## Adjusting biaxial strain in the (0001) plane to bring CdNiSe2 (R3m) to a target density

Target for CdNiSe2 (R3m): a density of 5.57 g/cm³, within 0.01 g/cm³. I vary the biaxial strain in the (0001) plane and calculate each setting with PBE in VASP. I can only run the calculations at -0.8, 0, +0.8 and +1.6 %.

First run at +0.8 %: 5.63 g/cm³. The last result is too high, and stretching a crystal usually lowers its density. I therefore chose +1.6 % as the next setting. Result: 5.57 g/cm³. The result matches the target of 5.57 g/cm³ closely enough, so I end the search.